Using PBEsol in VASP, I searched for the biaxial strain in the (001) plane at which CsCl (rock salt) has an in-plane stress of -0.4 GPa, to within 0.1 GPa. The available runs cover -2, -1, +1 and +2 % and nothing in between.

My first calculation is at +2 %. It gives 0.6 GPa. With the value too high, I used what is known from physics: more stretching needs more tensile stress. That pointed me to +1 %, and the run gave 0.3 GPa. Drawing a straight line through the last two results puts the target at about -1.3 %. At -1 %, the nearest setting I can use, the result is -0.4 GPa. This result meets the target within the tolerance, and three runs were enough.